Goal: find, among 16 films that contain gold, a crystal whose surface energy is within 0.030 J/m² of 1.305 J/m². The surface energy of each candidate is calculated separately with EAM in LAMMPS.

The table below lists the mean nearest-neighbour distance of every candidate, taken from earlier calculations.

| candidate | crystal structure | film | mean nearest-neighbour distance (Å) |
|---|---|---|---|
| Zr4CoAu(100) | I422 | 10.0 Å | 2.76 |
| AuPd(11-20) | WC type | 7.0 Å | 2.69 |
| AgAu2Pt3(010) | Amm2 | 5.5 Å | 2.62 |
| Ag5Au4(110) | I4/mmm | 6.1 Å | 2.79 |
| Ag6Au7(10-11) | R-3m | 4.6 Å | 2.70 |
| AuPt3(001) | C2/c | 9.1 Å | 2.76 |
| NiAu2Pd(110) | P4/mmm | 6.2 Å | 2.63 |
| Ag8Au(110) | I4/mmm | 12.2 Å | 2.84 |
| NiAu(001) | C2/m | 8.6 Å | 2.58 |
| CuAu2(0001) | P-3m1 | 13.3 Å | 2.62 |
| AgAu(11-20) | WC type | 8.7 Å | 2.75 |
| CuAu(110) | P4/mmm | 6.2 Å | 2.63 |
| Cu2Au(11-20) | CdI2 type | 4.1 Å | 2.50 |
| AgAu4(10-11) | R-3m | 10.1 Å | 2.77 |
| AuPt(110) | P4/mmm | 7.9 Å | 2.75 |
| CuAu2Pt3(100) | C2/m | 17.0 Å | 2.67 |

Earlier results for films that contain gold show that those with a larger mean nearest-neighbour distance mostly have a lower surface energy. This guides the choice of candidates. The search begins with CuAu2(0001), which gives 1.190 J/m². To bring the value up, NiAu(001) is chosen for its smaller mean nearest-neighbour distance of 2.58 Å. It yields 1.323 J/m². This crystal fits the requirement within the tolerance, which completes the search after two runs.